The question is at which pressure the lattice parameter c of ZrTi2GeO8 (Cm) reaches 7.5551 Å, within 0.0040 Å. I answer it with r2SCAN calculations in VASP. The protocol allows runs at 0, 2.5, 5 and 10 GPa and at no other settings.

I start at 0 GPa. The result is 7.5763 Å. The result so far is too high. Since pressure usually shortens the lattice parameters, I move to 5 GPa, which gives 7.5333 Å.

I estimate the target at about 2.5 GPa with a straight line through the previous two runs. Running at 2.5 GPa, the nearest setting, I obtain 7.5539 Å. The result lies within the tolerance. I end the search after three runs.